This search looked for a density of 9.21 g/cm³, within 0.10 g/cm³, among 9 crystals that contain bismuth. The density was computed candidate by candidate with PBE in Quantum ESPRESSO.

Each candidate's mean atomic mass was available in advance and is tabulated here.

```
candidate             mean atomic mass (u)
NaBiO2 (C2/c)                           66
LaGa2BiO6 (P4/mmm)                      58
CuBiF4 (Cmmm)                           58
NaBiSe2 (Fd-3m)                         97
Ba6Na2BiSbO12 (R-3)                     63
Zr2Co2BiSb (R3m)                       105
LaAl2BiO6 (P4_2/mcm)                    50
TlAuBi2 (P4/mmm)                       205
LaBi2 (Cmce)                           186
```

Earlier results for crystals that contain bismuth showed that those with a higher mean atomic mass mostly had a higher density. This trend guided the choice of candidates. Candidate 1, LaAl2BiO6, gave a density of 7.44 g/cm³. Since the value fell short of the target, NaBiSe2 was chosen for its higher mean atomic mass of 97 u. Its result was 5.89 g/cm³. With NaBiSe2 the result moved away from the target, contrary to the rule of thumb. More than the mean atomic mass was involved, so the search went on. Since the value fell short of the target, LaBi2 was chosen for its higher mean atomic mass of 186 u. Its result was 9.19 g/cm³. This crystal met the target, so the search stopped here.